Transverse strain of TiN (rock salt) as a function of strain along [001] under uniaxial stress

The aim is to find the strain along [001] under uniaxial stress at which TiN (rock salt) has a transverse strain of −0.34 %, within 0.04 %. Method: PBE in Quantum ESPRESSO. Runs are possible only at the following settings: -2, -1, +1 and +2 %.

A run at +1 % yields −0.18 %.

The value so far is too high. Since a crystal that is stretched in one direction usually shrinks across it, the next setting is +2 %. It gives −0.34 %. Close enough to the target. Search finished after two runs.